Goal: find among 11 films with (110) faces one with a work function of 4.672 eV within 0.040 eV. Candidates are calculated one after another using PBEsol in GPAW 26.7.0.

Known mean nearest-neighbour distances from earlier calculations, listed by candidate:

```
candidate         crystal structure                     film  mean nearest-neighbour distance (Å)
ZrRu(110)                 CsCl type                   13.7 Å                                 2.74
MnZn(110)                 CsCl type                   10.4 Å                                 2.54
ZrTiSi4(110)                   F222                    6.4 Å                                 2.50
In2SnPbTe4(110)                   –  13 Å, Sn at the surface                                 3.03
Ta2NbIr(110)                Heusler                    4.5 Å                                 2.63
Fe(110)                         bcc                   11.9 Å                                 2.42
V2W3(110)                      C2/m                    4.1 Å                                 2.39
LiZn(110)                 CsCl type                   17.2 Å                                 2.65
MnGa(110)                    P4/mmm                    7.6 Å                                 2.58
LaB6(110)                     Pm-3m                    8.8 Å                                 1.86
Ti6Zn2HgSn3(110)                  –   7 Å, Zn at the surface                                 2.79
```

Guide for this search: among films with (110) faces, those with a larger mean nearest-neighbour distance mostly have a smaller work function. This comes from earlier results.

Starting candidate: LiZn(110), with 3.410 eV.

The value is too low, so the search moves to a smaller mean nearest-neighbour distance. LaB6(110) has 1.86 Å, and its result is 5.022 eV.

The value is too high, so the search moves to a larger mean nearest-neighbour distance. Fe(110) has 2.42 Å, and its result is 4.961 eV.

That is too high. Next comes a crystal with a larger mean nearest-neighbour distance: MnGa(110), at 2.58 Å. It gives 4.553 eV.

A straight line through the last two results puts the target at a mean nearest-neighbour distance of about 2.53 Å. MnZn(110) comes nearest among those left, at 2.54 Å. It gives 4.771 eV.

Search ended without a match. From the results so far and the search rule, the wanted crystal should have a mean nearest-neighbour distance between 2.54 Å and 2.58 Å. No untried candidate has a mean nearest-neighbour distance in that range. Closest result: MnZn(110), at 4.771 eV.